Calculations with PBEsol in VASP are used to find the thickness of a film with (111) faces at which Co (fcc) has a mean nearest-neighbour distance of 2.387 Å. A deviation of up to 0.003 Å is accepted. The search is limited to the settings 4, 8, 12 and 16 Å, since runs are possible there and nowhere else.

The first run, at 12 Å, gives 2.406 Å. This is above the target, and one run cannot tell which way to move. A second run at 16 Å gives 2.415 Å. The last step went the wrong way. The next run is on the other side, at 8 Å, and gives 2.389 Å. That lies within the tolerance around the target of 2.387 Å. The search stops here.

The following table gives each run in sequence, from first to last.

| thickness (Å) | mean nearest-neighbour distance (Å) |
|---|---|
| 12 | 2.406 |
| 16 | 2.415 |
| 8 | 2.389 |